This search looks among 16 point defects in crystals that contain indium for one with a change in volume per atom of 1.9 %, within 0.2 %. Candidates are calculated one by one with rev-vdW-DF2 in CP2K 2026.2. For each candidate, earlier calculations provide the distance to the site's neighbours. These values are given in the table.

<table>
<tr><th>candidate</th><th>crystal structure</th><th>defect</th><th>mean distance to neighbours (Å)</th></tr>
<tr><td>Ga2In3As3P2</td><td>R3m</td><td>16.7% Te</td><td>2.888</td></tr>
<tr><td>InSe</td><td>R3m</td><td>25% Pd</td><td>2.736</td></tr>
<tr><td>LaInPtSi2</td><td>Pmm2</td><td>12.5% Ge</td><td>2.688</td></tr>
<tr><td>Al2In4Sb3P3</td><td>Cm</td><td>16.7% Ge</td><td>2.755</td></tr>
<tr><td>InAs</td><td>zinc blende</td><td>6.25% Pb</td><td>2.817</td></tr>
<tr><td>Al3In</td><td>I4/mmm</td><td>Pb-doped, cell of 32 atoms</td><td>3.200</td></tr>
<tr><td>In4SbP3</td><td>P-43m</td><td>Si-doped, cell of 32 atoms</td><td>2.566</td></tr>
<tr><td>In2CdS4</td><td>Ama2</td><td>Ge-doped, cell of 28 atoms</td><td>2.444</td></tr>
<tr><td>ScInTe3</td><td>Cmc2_1</td><td>As-doped, cell of 30 atoms</td><td>2.659</td></tr>
<tr><td>In2TeSe</td><td>R3m</td><td>Bi-doped, cell of 28 atoms</td><td>2.927</td></tr>
<tr><td>AlGaInAs3</td><td>Imm2</td><td>6.67% Se</td><td>2.675</td></tr>
<tr><td>In3P2N</td><td>P3m1</td><td>Si-doped, cell of 24 atoms</td><td>2.594</td></tr>
<tr><td>Ga2In3Sb5</td><td>Cm</td><td>Zn-doped, cell of 30 atoms</td><td>2.684</td></tr>
<tr><td>SrAl2InAs</td><td>P3m1</td><td>Pb-doped, cell of 30 atoms</td><td>2.927</td></tr>
<tr><td>RbIn6Ag4</td><td>P-6m2</td><td>12.5% Hg</td><td>3.054</td></tr>
<tr><td>In4Sb3As</td><td>P-43m</td><td>6.25% Sn</td><td>2.860</td></tr>
</table>

We choose candidates using a trend in earlier results for point defects in crystals that contain indium. In these, the change in volume per atom is mostly larger when the distance to the site's neighbours is larger. The first candidate is InSe with 25% Pd. Its change in volume per atom comes out at −8.1 %. The value falls short of the target. RbIn6Ag4 with 12.5% Hg, whose distance to the site's neighbours is larger at 3.054 Å, is calculated next. It gives 1.9 %. This is the crystal we were looking for. No more candidates are needed.